At what pressure does the lattice parameter a of AlGaAu2S4 (I-4) reach 5.5732 Å, within 0.0020 Å? We answer this with PET-MAD-S 1.6+D3(BJ) calculations in UPET 0.3.1. The settings open to us are limited to 0, 1.5, 3, 4.5 and 6 GPa.

We started at 0 GPa, which gives 5.6419 Å. So far the result is too high, and pressure usually shortens the lattice parameters. That points to 1.5 GPa, which gives 5.6158 Å. The last two points, joined by a straight line, meet the target at about 3.9 GPa. We used 4.5 GPa, the nearest setting, which gives 5.5792 Å. Right direction, not far enough: the run at 6 GPa yields 5.5692 Å. No setting meets the tolerance. The target of 5.5732 Å lies between the results for the neighbouring settings 4.5 GPa and 6 GPa, but neither is close enough. The closer is 6 GPa, at 5.5692 Å. A straight line between the two results reaches the target at about 5.4 GPa.